Finding the biaxial strain in the (0001) plane that gives SrPtTeO6 (P312) a chosen minimum direct gap

The question here is which biaxial strain in the (0001) plane sets the minimum direct gap of SrPtTeO6 (P312) to 2.70 eV, within 0.02 eV, and we answer it with PBEsol calculations in the unnamed plane-wave code. The available settings are -4.5, -3, -1.5 and 0 %, and no others.

A first calculation at 0 % gives 2.40 eV.

A first result below the target at the outermost setting leaves only one direction open. The search therefore turns to -1.5 % and finds 2.56 eV.

Drawing a straight line through the last two results, we expect the target at about -2.8 %. The nearest setting, -3 %, yields 2.71 eV.

The value falls within the tolerance, and the search concludes here.